To find which of 10 crystals of space group Pmmm that contain molybdenum reaches a volume per atom of 12.32 Å³ within 0.30 Å³, the candidates are calculated in turn with PBEsol in GPAW. For all candidates, the mean atomic mass is available before the search begins. The values are as follows.

| candidate | mean atomic mass (u) |
|---|---|
| TaMoB4 | 53.36 |
| VMoB4 | 31.69 |
| TaNbMo2 | 116.44 |
| TiNbMo2N4 | 48.59 |
| ZrNbMo2Si4 | 61.05 |
| Ta3MoC4 | 85.86 |
| CoNiIrMo | 101.45 |
| TaNbMo2Si4 | 72.26 |
| Zr2HfMoSi4 | 71.15 |
| NbMoB4 | 38.68 |

Earlier results for crystals of space group Pmmm that contain molybdenum show that those with a higher mean atomic mass mostly have a larger volume per atom. The next candidate is chosen with this in mind.

The first crystal to be calculated is Ta3MoC4, and the result is 10.78 Å³. To bring the value up, the next candidate should have a higher mean atomic mass. The choice is CoNiIrMo, at 101.45 u, which gives 12.39 Å³. That meets the target of 12.32 Å³ within the tolerance, and the search stops after two runs.